Calculations with CHGNet 0.3.0 in the chgnet package are used to find the biaxial strain in the (100) plane that brings the mean nearest-neighbour distance of FeSbO4 (I-4m2) to 2.012 Å, within 0.001 Å. Calculations can be done at 0, +0.8, +1.6 and +2.4 % and at no other setting.

A first calculation at 0 % yields 2.006 Å. It is known that stretching a crystal usually moves its atoms apart. With the current value too low, the search continues at +0.8 %, which yields 2.009 Å.

A straight line through the two latest results crosses the target near +1.60 %. The closest available setting is +1.6 %, and it yields 2.012 Å. The result lies close enough to 2.012 Å, so the search stops after three runs.